### Screening crystals of space group C2 by Young's modulus

The task is to find which of 12 crystals of space group C2 has a Young's modulus of 159.55 GPa, within 5.00 GPa. The Young's modulus is calculated for one candidate at a time, with MACE-MPA-0+D3(BJ) in MACE 0.3.16.

For each candidate, the formation energy is known from previous calculations. The table collects these values.

```
candidate,formation energy (eV/atom)
Mg2Zn3HgO6,-1.78
Si2GeO6,-2.60
CdGe2SnO7,-1.78
SiGe3C2O4,-1.01
LaYTaNbO8,-3.39
ZnCdP2O7,-2.14
LuYSi2O7,-3.49
Y2TaNbO8,-3.40
Cs2BiSbO4,-1.63
LiCuAg6O4,-0.43
Ge2SnS6,-0.37
Al3As2PO12,-2.39
```

Earlier results for crystals of space group C2 show a trend. Those with a higher formation energy mostly have a lower Young's modulus. This guides the choice. The rule applies only to crystals of space group C2.

The opening candidate is LiCuAg6O4, with a result of 56.24 GPa. This lies below the target. The search moves to a lower formation energy. The candidate is Si2GeO6 (-2.60 eV/atom), and it gives 90.28 GPa. The value falls short. A lower formation energy should help. LuYSi2O7 has -3.49 eV/atom and gives 166.18 GPa. Linear estimate: the target lies at a formation energy of about -3.41 eV/atom. Among those left, Y2TaNbO8 is closest, with -3.40 eV/atom. It gives 178.04 GPa. The value for Y2TaNbO8 lies further off than before. Other things besides the formation energy matter. The search proceeds. Being too high, the value points to a higher formation energy. Accordingly, LaYTaNbO8 (-3.39 eV/atom) is calculated next, giving 160.96 GPa. It matches the target of 159.55 GPa. The search stops after five runs.